Adjusting strain along [100] under uniaxial stress to reach a set uniaxial stress for Co3Ni4Cu (P4mm)

This report covers a search for the strain along [100] under uniaxial stress that gives Co3Ni4Cu (P4mm) a uniaxial stress of -2.11 GPa within 0.40 GPa, based on EAM calculations in LAMMPS. Only -2, -1, +1 and +2 % are available as settings for the runs.

A first run at -2 % gives a value of -4.70 GPa. The result so far is too low, and more stretching needs more tensile stress. On that basis the search continues with +1 %, which returns 1.88 GPa.

The last two runs, joined by a straight line, point to roughly -0.8 %. Run at -1 %: -2.20 GPa. This agrees with the target within tolerance, which ends the search.

Below is the complete list of runs, in the order in which they were performed.

| strain (%) | uniaxial stress (GPa) |
|---|---|
| -2 | -4.70 |
| 1 | 1.88 |
| -1 | -2.20 |